I look for the share of Al replaced by Sc that gives GaAlAs2 (P3m1) a maximum zone-centre vibration frequency of 332.5 cm⁻¹, within 4.0 cm⁻¹. Method: PBEsol, run in the unnamed plane-wave code. My choice is limited to 0, 33.3, 66.7 and 100 %.

First run, at 33.3 %: 349.8 cm⁻¹.
Too high. One run does not show which way to go, so I try 66.7 %. It gives 332.8 cm⁻¹.
This is within tolerance: 332.8 cm⁻¹ at 66.7 %, after two runs.